Searching crystals of space group I4/mmm for a target formation energy

We want a crystal among 9 crystals of space group I4/mmm whose formation energy is −2.97 eV/atom to within 0.10 eV/atom. Each candidate is calculated separately with PBEsol in Quantum ESPRESSO.

Known mean nearest-neighbour distances from earlier calculations, one per candidate:

\begin{tabular}{lr}
\hline
candidate & mean nearest-neighbour distance (Å) \\
\hline
TaW2 & 2.74 \\
Mn4Pt5 & 2.69 \\
Sr3Hf2O7 & 2.18 \\
Zr4GeO10 & 2.17 \\
Ta2Mo5 & 2.72 \\
Na4Br2O & 2.45 \\
CaLi2 & 3.14 \\
Ba3Y2O5F2 & 2.38 \\
CaIr2As2 & 2.61 \\
\hline
\end{tabular}

The choice follows a trend from earlier results for crystals of space group I4/mmm: where the mean nearest-neighbour distance is larger, the formation energy is mostly higher as well.

1. For Mn4Pt5, the first candidate, the calculated formation energy is −0.21 eV/atom.
2. Since the value exceeds the target, we pick Zr4GeO10, with a smaller mean nearest-neighbour distance of 2.17 Å. Its result is −2.98 eV/atom.

That matches the target of −2.97 eV/atom, and the search among the crystals stops here.